Among 9 crystals that contain magnesium, one is to be found whose mean nearest-neighbour distance equals 2.03 Å within a tolerance of 0.03 Å. The candidates are calculated one after another, with PET-OMat-S in UPET 0.3.1.

For all candidates, the mean atomic mass is known in advance. The values are as follows.

```
candidate	structure	mean atomic mass (u)
Mg2Hg6Te6SeS	R3m	133.0
Mg2CdO3	P3m1	34.8
MgAlGaO4	R3m	26.4
MgGa6Co6	P6/mmm	61.2
Mg2ZnTe3	P-3m1	82.8
MgGePb2N4	Aem2	70.9
MgCd3O4	Pm	53.2
MgZn4SeS4	R3m	49.3
MgMn3Cu2O8	R-3m	31.7
```

Among crystals that contain magnesium, a higher mean atomic mass has mostly been found to go with a larger mean nearest-neighbour distance. The choice of candidates is guided accordingly.

The first candidate is MgGa6Co6, and its mean nearest-neighbour distance is found to be 2.51 Å. The value lies above the target. A candidate with a lower mean atomic mass is therefore needed, and MgAlGaO4, with 26.4 u, is calculated, giving 1.95 Å. The linear estimate from the last two results is a mean atomic mass of about 31.4 u. Since MgMn3Cu2O8, at 31.7 u, is the closest candidate remaining, it is calculated next, giving 1.98 Å. As the result is too low, Mg2CdO3 is taken next, its mean atomic mass of 34.8 u being higher. The calculation gives 2.02 Å. Since the target of 2.03 Å is met within the tolerance, this crystal is taken as the answer.